Calculations with PET-MAD-S 1.6 in UPET were used to determine at which share of Sn replaced by Ca the Young's modulus of SnSe (rock salt) came to 83.04 GPa, within 0.80 GPa. Runs were possible at 0, 25, 50, 75 and 100 % and at no intermediate or further settings.

At 0 %, the first run gave 66.53 GPa. At the outermost setting the value was too low. This left the settings on one side only, and of these 50 % was taken next. It gave 74.00 GPa. The result had moved towards the target but fell short, and the next run, at 75 %, gave 81.41 GPa. The change had been in the right direction but too small, so 100 % was tried next and gave 85.35 GPa. Although the target of 83.04 GPa fell between the results for the neighbouring settings 75 % and 100 %, both missed it by more than the tolerance. The best of them was 75 %, which gave 81.41 GPa. A linear estimate put the target at about 85 %.

The table below collects every run from this section, in the order in which they were performed.

```
share replaced (%),Young's modulus (GPa)
0,66.53
50,74.00
75,81.41
100,85.35
```